### Tuning the mean nearest-neighbour distance of SiGe (zinc blende) by adjusting the share of Ge replaced by C

Which share of Ge replaced by C gives SiGe (zinc blende) a mean nearest-neighbour distance of 1.92 Å, within 0.03 Å? To find out, we ran SevenNet-l3i5 calculations in SevenNet at several settings. We were able to run the calculations at 0, 25, 50, 75 and 100 %, and at no other settings.

The first run, at 25 %, gives 2.13 Å. Because the value lies above the target and the direction is not yet known, we add a run at 75 %. It yields 2.00 Å. The last step went the right way but not far enough, so the next run is at 100 %, further on. It gives 1.90 Å. This is within the tolerance of the target, so the search ends here. For reference, interpolation between the runs gives about 95.0 % as the setting for exactly 1.92 Å.